Using PBEsol in VASP, we searched for the biaxial strain in the (001) plane giving a volume per atom of 12.72 Å³ for Ba2SrTi3O9 (Cm), to within 0.02 Å³. Only the settings 0, +0.75, +1.5 and +2.25 % were accessible to the calculations.

We started at 0 %, which gave 12.50 Å³. The value was too low. Since stretching a crystal usually gives it more volume, the next run used +0.75 %, which gave 12.59 Å³. A linear estimate from the last two runs put the target near +1.83 %, so we ran at +1.5 %, the closest setting available. It gave 12.72 Å³. That result lay close enough to the target of 12.72 Å³, so no further runs were made.